Here the question is at what biaxial strain in the (001) plane the volume per atom of Ni3IrSi2Ge2 (Pm) comes to 13.299 Å³ within 0.020 Å³, and it is answered by PBEsol calculations run in Quantum ESPRESSO. Runs are restricted to 0, +1, +2 and +3 %.

The search begins at 0 %, where the result is 13.099 Å³. It is known that stretching a crystal usually gives it more volume. With the current value too low, +1 % is chosen next and yields 13.220 Å³. Next, +2 % is chosen as the available setting nearest to +1.7 %, where a straight line through the last two results meets the target. It gives 13.343 Å³. Between the adjacent settings +1 % and +2 % the results enclose 13.299 Å³ without either lying within the tolerance. A linear estimate between them gives about +1.6 %. The closest of the computed results is 13.343 Å³, obtained for +2 %.